### Finding a wanted refractive index among crystals that contain potassium

Which of 10 crystals that contain potassium has a refractive index of 1.803, within 0.020? I calculate the refractive index with PBEsol in VASP 6.6.1, one candidate at a time. For each candidate, the minimum direct gap is known from earlier calculations and is given here.

| candidate | minimum direct gap (eV) |
|---|---|
| KAsF6 (R-3) | 5.10 |
| KN3 (R-3m) | 4.54 |
| CsKSiF6 (F-43m) | 7.15 |
| KLi2AsO4 (I-42m) | 4.30 |
| KN3 (P4/mmm) | 3.54 |
| KNa2LiO2 (I4mm) | 1.87 |
| CsKNb2O6 (P4/mmm) | 1.45 |
| RbKS (P4/nmm) | 2.16 |
| K2SnCl6 (Fm-3m) | 2.36 |
| K2CdCl4 (I4/mmm) | 3.60 |

Earlier results on crystals that contain potassium link a larger minimum direct gap to a lower refractive index in most cases, and I rely on that when picking candidates.

The first candidate is KN3 (P4/mmm). Its refractive index comes out as 1.575. That is too low, so I turn to a crystal with a smaller minimum direct gap: K2SnCl6, whose minimum direct gap is 2.36 eV. It gives 1.724. From the last two results, a straight line suggests a minimum direct gap near 1.73 eV. I take KNa2LiO2, the nearest of those left at 1.87 eV, and obtain 1.791. With this crystal I have found the one with 1.803, after three runs in all.